Calculations with PBE, performed in Quantum ESPRESSO 7.5, are used to determine the strain along [0001] under uniaxial stress at which ZrNb2V3N6 (P3m1) attains a density of 7.21 g/cm³, within 0.01 g/cm³. No settings other than -1, 0, +1 and +2 % are accessible to calculation.

The search begins at 0 %, where the result is 7.17 g/cm³. At this stage the result was too low. It is known that stretching a crystal usually lowers its density. Accordingly, the search moved to −1 %, where the calculated value was 7.21 g/cm³. This result lies within the tolerance, and the search ended.